The task is to find the strain along [010] under uniaxial stress at which AlIn2N3 (Cmc2_1) has a volume per atom of 13.220 Å³, to within 0.008 Å³. The calculations use PET-OMAD-S+D3(BJ) in UPET. Only the settings -3, -2, -1 and 0 % are available for runs.

We start at 0 % and obtain 13.330 Å³. The value so far is too high. Since stretching a crystal usually gives it more volume, the next run uses -1 %. It gives 13.279 Å³. A straight line through the last two points hits the target at about -2.2 %. At -2 %, the closest available, we obtain 13.225 Å³. The value is close enough to the target, so the search ends after three runs.